The task was to find the biaxial strain in the (001) plane at which the density of ScNbSi2 (Pmc2_1) reached 4.92 g/cm³, within 0.01 g/cm³. This was answered with calculations using PBE in GPAW. The available settings were -1.5, -1, -0.5 and 0 %, and no runs were made at other values.

A first run was made at -1 %. It gave 4.97 g/cm³.

Because stretching a crystal usually lowers its density, a value that was too high pointed towards 0 %. The run at 0 % gave 4.91 g/cm³. This was within the tolerance, and the search ended there.